We want the biaxial strain in the (001) plane at which the density of LaRu4P12 (Im-3) comes to 5.693 g/cm³, give or take 0.006 g/cm³, and we are finding it with optB88-vdW in CP2K 2026.2. The available settings are -1.5, -1, -0.5 and 0 %, and nothing in between can be run.

The first run, at 0 %, gives 5.578 g/cm³. Our current value is too low, and stretching a crystal usually lowers its density. That tells us which side to search, so the next setting was -1 %, giving 5.657 g/cm³.

A straight line through the last two runs reaches the target at about -1.46 %. The nearest setting we can use is -1.5 %, which gives 5.697 g/cm³. That is within the tolerance, so the search ends here after three runs.